Search among crystals that contain tantalum for a prescribed mean nearest-neighbour distance

Calculations with PBE+D3(BJ) in VASP 6.6.1 were performed for one candidate at a time, to identify which of 13 crystals that contain tantalum has a mean nearest-neighbour distance of 2.5191 Å within 0.0200 Å. The mean atomic mass of each candidate, known beforehand, is listed below.

```
candidate   structure  mean atomic mass (u)
Hf2TaSeS5        P3m1                  86.4
TaReTeSe3        P3m1                 121.9
TaMoS4             Cm                  67.5
TaMo3Se4S4       P3m1                  76.1
TaSbSe4         P-6m2                 103.1
TaFeS4           P3m1                  60.8
TaReSe2S2       P-6m2                  98.2
Ta2Se3S          P3m1                 105.1
Ta2WMoSe8        Pmm2                 106.1
TaMoSe2S2        P3m1                  83.2
Ta4Se5S3           Pm                 101.2
TaNbO4             Cm                  56.3
TaPF8            Cmmm                  36.4
```

Within crystals that contain tantalum, earlier results link a higher mean atomic mass to a larger mean nearest-neighbour distance in most cases. The candidates were chosen on this basis. The calculation for TaMo3Se4S4, taken first, yields 2.4705 Å. The value lies below the target. TaMoSe2S2, whose mean atomic mass is higher at 83.2 u, was calculated next and gives 2.4764 Å. This is below the target, so a crystal with a higher mean atomic mass was chosen next: Hf2TaSeS5, whose mean atomic mass is 86.4 u. It gives 2.5258 Å. With this result within the tolerance, the search is complete. It required three runs.